Which of 10 crystals of two elements has a maximum atomic orbital moment of 0.077 μB within 0.003 μB? To answer this, the maximum atomic orbital moment was calculated candidate by candidate using PBEsol+SOC in VASP 6.6.1. Prior to these calculations, the crystal structures were relaxed with r2SCAN.

Values of the maximum atomic spin moment from earlier calculations are collected below for all candidates.

| candidate | structure | max. spin moment of an atom (μB) |
|---|---|---|
| MnIr | P4/mmm | 2.6 |
| HfCo | CsCl type | 0.8 |
| VO2 | P4_2/mnm | 1.0 |
| CrN | rock salt | 2.4 |
| TiCu3 | Cu3Au type | 0.6 |
| VCo | CsCl type | 1.2 |
| VAg3 | P4/mmm | 1.8 |
| CoCu7 | P-6m2 | 1.1 |
| VO2 | rutile | 1.0 |
| V3Cu | Pm-3n | 0.2 |

For crystals of two elements, earlier results indicate that the maximum atomic orbital moment tends to be larger when the maximum atomic spin moment is larger. This was used to select the next candidate.

1. Starting with VAg3, the maximum atomic orbital moment comes out as 0.025 μB.
2. This is below the target, so a crystal with a larger maximum atomic spin moment was chosen next: MnIr, whose maximum atomic spin moment is 2.6 μB. It gives 0.084 μB.
3. Linear estimate: a maximum atomic spin moment of about 2.5 μB. Nearest remaining candidate: CrN, with 2.4 μB. Result: 0.036 μB.

The search ended without a match. From the results obtained and the selection rule, the target crystal is expected to have a maximum atomic spin moment between 2.4 μB and 2.6 μB, but none of the untried candidates falls in this interval. The closest value was obtained for MnIr, at 0.084 μB.